The task is to find the biaxial strain in the (100) plane at which the minimum direct gap of MgCd3Sn2O8 (Pm) reaches 1.010 eV, within 0.006 eV. Calculations with PW91 in SIESTA 5.4.2 answer this. Atomic positions and cells were relaxed beforehand with PBEsol. Calculations are available only at -2, -1, 0, +1 and +2 %.

The search starts at 0 %. The result is 0.978 eV. This value is too low. One run does not show which way to go. A second run is therefore made at +1 %. It gives 0.945 eV. The last two runs define a straight line. It meets the target at about −1.0 %. The next run is at −1 %, the nearest available setting, and gives 1.009 eV. The target of 1.010 eV is reached within the tolerance. The search ends after three runs.